## Matching a wanted minimum direct gap across single layers

Sought among 9 single layers: a minimum direct gap of 0.5 eV, within 0.1 eV. Candidates are calculated one at a time with PW91 in VASP 6.6.1. Earlier calculations give the mean nearest-neighbour distance of each candidate:

```json
[
  {"candidate": "GaInSe2", "mean nearest-neighbour distance (Å)": 2.5295},
  {"candidate": "GaInTe2", "mean nearest-neighbour distance (Å)": 2.6780},
  {"candidate": "GeSb2Te4", "mean nearest-neighbour distance (Å)": 2.9918},
  {"candidate": "GeBiSbTe4", "mean nearest-neighbour distance (Å)": 3.0125},
  {"candidate": "AuBr", "mean nearest-neighbour distance (Å)": 2.4891},
  {"candidate": "CdSn3O4", "mean nearest-neighbour distance (Å)": 2.2321},
  {"candidate": "CdCl2", "mean nearest-neighbour distance (Å)": 2.6743},
  {"candidate": "GaInS2", "mean nearest-neighbour distance (Å)": 2.3954},
  {"candidate": "AuI", "mean nearest-neighbour distance (Å)": 2.6330}
]
```

In earlier results for single layers, mean nearest-neighbour distances and minimum direct gaps mostly move in opposite directions: a larger mean nearest-neighbour distance usually means a smaller minimum direct gap. This guides the choice.

For GaInSe2, the first candidate, minimum direct gap is 1.6 eV. The value is above the target, so the next candidate has a larger mean nearest-neighbour distance. This is GaInTe2 (2.6780 Å), which gives 1.4 eV. The result is too high, which points to a larger mean nearest-neighbour distance. The next candidate is therefore GeSb2Te4, with a mean nearest-neighbour distance of 2.9918 Å, and it gives 0.5 eV. Close enough to 0.5 eV, so this is the crystal sought.